**Picking one of the crystals of space group P3m1 by its minimum optical phonon frequency**

We want to find, among 12 crystals of space group P3m1, one whose minimum optical phonon frequency is 120 cm⁻¹ to within 4 cm⁻¹. Each candidate is calculated in turn with LDA in SIESTA. Earlier calculations already give the bulk modulus of each candidate, as listed in the table below.

| candidate | bulk modulus (GPa) |
|---|---|
| Re2SeS3 | 57 |
| LiAlS2 | 49 |
| ZrTiSe2S2 | 46 |
| LiInTe2 | 27 |
| Zn3TeS2 | 80 |
| InAlN2 | 164 |
| Zn2PBr | 47 |
| LiInS2 | 42 |
| CuAgI2 | 46 |
| NaLi5P2 | 40 |
| ScInN2 | 143 |
| LiInSe2 | 36 |

Among crystals of space group P3m1, a higher bulk modulus has mostly gone together with a higher minimum optical phonon frequency in earlier results. We use this to choose the next candidate.

The first candidate is CuAgI2, and its minimum optical phonon frequency comes out as 24 cm⁻¹.

Below target. The next choice is ScInN2, with a higher bulk modulus of 143 GPa. Its result is 123 cm⁻¹.

This crystal meets the tolerance, and the search closes after two runs.